Search among crystals of space group Pnma for a target volume per atom

Goal: among 11 crystals of space group Pnma, a crystal with a volume per atom of 13.5 Å³ (within 0.4 Å³). Each candidate was run singly with PBE in VASP. The mean atomic mass of each candidate was already known:

```
candidate	mean atomic mass (u)
HfNbSi	100
YNi2Ge	70
TbCrSe3	90
FeRhSi	62
DyMgCr	80
LiFePO4	23
DyCoSn	113
TiVB	37
FeNi2Pb2	118
Ho3NiGe2	116
LaFeCu4Sn	81
```

Previous results for crystals of space group Pnma had shown that the volume per atom was mostly larger where the mean atomic mass was higher. This was used to pick candidates.

A first calculation on HfNbSi gave a volume per atom of 17.7 Å³.

Since the value was too high, the next candidate needed a lower mean atomic mass. YNi2Ge, at 70 u, was run and gave 15.9 Å³.

The last result was above the target. Next was FeRhSi, chosen for its lower mean atomic mass of 62 u, and it gave 12.6 Å³.

The search ended without a match. The results so far and the rule guiding the search indicated that the wanted crystal should have a mean atomic mass between 62 u and 70 u, but none of the untried candidates fell in that range. The closest result was that of FeRhSi, at 12.6 Å³.